We look for the share of B replaced by Al that brings the volume per atom of BN (wurtzite) to 9.35 Å³, within 0.20 Å³, calculating each setting with PBE+D3(BJ) in CP2K. Only the settings 0, 25, 50, 75 and 100 % are available, so the search is limited to these values.

First setting: 100 %. Result: 10.39 Å³. The value from the first run, made at the extreme setting, is too high. With only one direction left, we take 75 % next. The result is 9.26 Å³. The result matches the target within the tolerance, so we stop here.